### A target maximum zone-centre phonon frequency without LO shift among crystals that contain potassium

A maximum zone-centre phonon frequency without LO shift of 270.2 cm⁻¹, within 20.0 cm⁻¹, is the target for a search among 8 crystals that contain potassium. Each candidate is calculated in turn with r2SCAN+rVV10 in the unnamed plane-wave code. The mean nearest-neighbour distance of each candidate is known from earlier calculations and is listed below.

| candidate | mean nearest-neighbour distance (Å) |
|---|---|
| RbKAl2F8 (Cmmm) | 1.964 |
| RbKAl2Br8 (Cmmm) | 2.695 |
| K2BrCl (P4/mmm) | 3.200 |
| RbKAl2Cl8 (Cmmm) | 2.506 |
| K5AgSe3 (P-62m) | 2.969 |
| RbKAl2H8 (Cmmm) | 1.887 |
| K5AgS3 (P-62m) | 2.869 |
| K5AgTe3 (P-62m) | 3.139 |

The choice is guided by earlier results for crystals that contain potassium, in which a larger mean nearest-neighbour distance mostly came with a lower maximum zone-centre phonon frequency without LO shift.

1. For RbKAl2Br8, the first candidate, a maximum zone-centre phonon frequency without LO shift of 327.6 cm⁻¹ is obtained.
2. A larger mean nearest-neighbour distance is sought because the last value is too high. The candidate K5AgS3 (2.869 Å) is taken and gives 259.6 cm⁻¹.

This result is close enough to 270.2 cm⁻¹, and the crystal is taken as the one sought. In total, two runs were made.